Problem: find the biaxial strain in the (001) plane at which the strain normal to the plane of ZrTiPb2O6 (Pmm2) reaches 2.01 % within 0.20 %. The strain normal to the plane is calculated with PBEsol in VASP. The set of permitted settings is restricted to -1, -0.5, +0.5 and +1 %.

Run 1: at -0.5 %, result 0.91 %. Present result: too low. Relevant relation: a crystal that is stretched in a plane usually gets thinner across it. Next setting: -1 %. Result at -1 %: 1.87 %. With this result the target of 2.01 % is reached within the tolerance, and the search stops.